Goal: a transverse strain of 0.52 % (within 0.05 %) for NaH (rock salt), reached by changing the strain along [001] under uniaxial stress. Calculations were done with PBEsol in VASP 6.6.1. Only the settings -2.4, -1.2, +1.2 and +2.4 % were available for the runs.

The first run, at −1.2 %, gave 0.25 %.

Because a crystal that is stretched in one direction usually shrinks across it and the last result was too low, the next setting followed directly: −2.4 %. Its run gave 0.52 %. This was close enough to 0.52 %, which ended the search after two runs.